Selecting a candidate by effective hole mass from crystals of three elements

This memo reports a search among 13 crystals of three elements for one with an effective hole mass of 0.54 mₑ, to within 0.03 mₑ. Candidates are calculated one after another with r2SCAN+D4 using VASP 6.6.1. Before these calculations, all structures were relaxed using PBEsol.

Known values of the band gap, from earlier calculations, are as follows.

| candidate | structure | band gap (eV) |
|---|---|---|
| AlInO3 | R-3c | 2.78 |
| Li5BrCl4 | R-3m | 6.20 |
| CsInO2 | P6_3/mmc | 2.74 |
| Al2In3P5 | I-4m2 | 1.67 |
| InAlN2 | R3m | 1.27 |
| AlB2N3 | Imm2 | 3.58 |
| Cu3AgO2 | R-3m | 0.92 |
| CsAuCl3 | I4/mmm | 0.59 |
| AlGa2N3 | Imm2 | 2.95 |
| AlInS3 | R32 | 2.21 |
| CsAuI3 | I4/mmm | 0.46 |
| NaCu3O2 | R-3m | 1.53 |
| Cu3AuO2 | R-3m | 0.62 |

Among crystals of three elements, a larger band gap has mostly gone with a larger effective hole mass in earlier results, and the search uses this as a guide.

First up is AlInO3, at 6.05 mₑ. With the result too high, the search moves to CsAuI3, whose band gap is 0.46 eV, a smaller value. It yields 0.15 mₑ. Linear estimate from the last two results: a band gap of about 0.61 eV. The closest candidate left is Cu3AuO2, at 0.62 eV, which yields 0.39 mₑ. That is too low, so a crystal with a larger band gap is next: Cu3AgO2, with a band gap of 0.92 eV. It gives 0.54 mₑ. The crystal meets the requirement, so no further candidates are checked. Total: four runs.